The question is this. At which biaxial strain in the (0001) plane does the in-plane stress of GeSb2Te2Se2 (R-3m) reach −1.44 GPa, within 0.20 GPa? We answer it with calculations using PBEsol in VASP. Runs can only be made at -3, -1.5, +1.5 and +3 %.

We start at +3 %. The result is 2.07 GPa.

Here the result is too high. Since more stretching needs more tensile stress, we can tell where to look rather than guess. The next run uses +1.5 %, and it yields 1.10 GPa.

A straight line through the last two runs reaches the target at about −2.4 %. The nearest available setting is −3 %, which gives −1.51 GPa.

The result lies within the tolerance, so no further runs are needed.